A search of crystals that contain sodium for a given effective electron mass

Which of 9 crystals that contain sodium reaches an effective electron mass of 0.405 mₑ, within 0.010 mₑ? Candidates are calculated one after another with MS2 in GPAW. The calculations used structures previously relaxed with PBE. Earlier calculations give the band gap for each candidate:

```
candidate    structure  band gap (eV)
K2Na2PBr          P4mm           0.59
NaLi4Ag3S4       P-43m           1.30
NaLiBrCl           R3m           5.24
RbNa3F4          Pm-3m           5.03
RbNa3F4           Imma           5.11
Na2Sb2TeS3          Cm           1.03
Na3ICl2          P-3m1           3.59
Na2BiSbTeS3         Cm           1.00
Na2Tl2PBr         P4mm           0.33
```

The choice is guided by earlier results for crystals that contain sodium: where the band gap is larger, the effective electron mass is mostly larger as well.

NaLi4Ag3S4 is calculated first and gives 0.226 mₑ. The value is too low. Na3ICl2, whose band gap is larger at 3.59 eV, gives 0.396 mₑ. The result lies within the tolerance, so the search stops at this crystal.